The task is to find the strain along [010] under uniaxial stress at which Mg3ZnO4 (Cmmm) has a volume per atom of 9.52 Å³, within 0.01 Å³. I use PBEsol in SIESTA for the calculations. Keep in mind that the calculations cover just -2.4, -1.6, -0.8 and 0 %. Values in between were not computed.

At 0 %, the first result is 9.55 Å³. With the value too high, I look at what we know: stretching a crystal usually gives it more volume. This points me to −1.6 %, and that run gives 9.49 Å³. The linear estimate from the last two runs is about −0.80 %. I use −0.8 %, the nearest available setting, which gives 9.52 Å³. This meets the target of 9.52 Å³ within the tolerance, and the search stops.